At which strain along [001] under uniaxial stress does the band gap of Zn2HgTe3 (P1) come to 0.696 eV, within 0.005 eV? HSE06 calculations in the unnamed plane-wave code were used to find out. No runs could be made outside the settings -2.4, -1.2, 0 and +1.2 %.

The starting point was 0 %. The result was 0.666 eV. The result fell short of the target, and a single run did not show which way to go. A second run at -1.2 % gave 0.696 eV. That value lay within the tolerance, and the search was closed.